### Which pressure gives BaCaZr2O6 (P4/mmm) the wanted lattice parameter a

The goal is the pressure at which BaCaZr2O6 (P4/mmm) has a lattice parameter a of 4.0695 Å, to within 0.0040 Å. Runs use PBEsol in VASP 6.6.1. The calculations can be run at 0, 2.5, 5 and 10 GPa and at no other settings.

The search begins at 0 GPa, with a result of 4.1455 Å. The value so far is too high. Since pressure usually shortens the lattice parameters, the next setting is 5 GPa, which gives 4.1060 Å. A straight line through the two latest runs hits the target near 9.6 GPa, so the next run is at 10 GPa. It gives 4.0711 Å. With this result inside the tolerance, the search is complete.

The runs discussed on this page are summarised in the table below, in the order they were made.

```
pressure (GPa)   a (Å)
0               4.1455
5               4.1060
10              4.0711
```